Pressure and the lattice parameter c of BaCaW2O8 (I-4)

We look for the pressure that brings the lattice parameter c of BaCaW2O8 (I-4) to 11.79 Å (tolerance 0.05 Å), calculating with PET-OMat-S in UPET 0.3.1. Only the settings 0, 5, 10 and 15 GPa are available for runs.

The first run, at 0 GPa, gives 12.17 Å. The current result is too high, and pressure usually shortens the lattice parameters. The search therefore moves to 10 GPa and obtains 11.45 Å. From a linear estimate the target lies at about 5.3 GPa. Running at the nearest setting, 5 GPa, yields 11.78 Å. This meets the target of 11.79 Å within tolerance, and the search ends after three runs in total.